Si2As2O (Cmc2_1): share of Si replaced by Ge required for a given lattice parameter b

Task: find the share of Si replaced by Ge at which Si2As2O (Cmc2_1) has a lattice parameter b of 6.3742 Å (tolerance 0.0040 Å). Method: PBEsol, in VASP. Only the settings 0, 25, 50, 75 and 100 % are available for calculation.

First run, at 100 %: 6.3879 Å. Since the first run already sat at an end of the range and came out too high, every remaining candidate lies on one side of it. Next: 50 %. Result: 6.3539 Å.

A straight line through the last two runs reaches the target at about 80 %. The nearest available setting is 75 %, which gives 6.3727 Å. This is close enough to the target, and the search ends here after three runs.